The question here is which pressure brings the lattice parameter a of NbB2 (P6/mmm) to 3.113 Å, within 0.001 Å. We answer it with LAK calculations in VASP 6.6.1. Results can be obtained for 0, 2, 4, 6 and 8 GPa and nothing in between.

The first run, at 8 GPa, gives 3.088 Å.

The value so far is too low. Since pressure usually shortens the lattice parameters, the next setting to try is 4 GPa, which gives 3.100 Å.

On a straight line through the last two points, the target sits at about −0.3 GPa. The closest setting available is 0 GPa, with a result of 3.113 Å.

That is within the tolerance, so the search ends here after three runs.